For MgGeN2 (R3m), we search for the pressure at which the band gap equals 1.925 eV within 0.030 eV. All runs use HSE06 in VASP. Before these calculations, PBEsol relaxes the crystal structures. Only 0, 5, 10 and 15 GPa are available as settings for the runs.

A first run at 0 GPa returns 1.361 eV. The first run uses the extreme setting and gives a value that is too low. Only settings on one side remain, so the search moves to 5 GPa, which gives 1.556 eV.

A linear estimate puts the target at about 14.5 GPa. The closest available setting is 15 GPa, which yields 1.904 eV. We accept this result, since it falls within the tolerance around the target 1.925 eV. The search ends after three runs.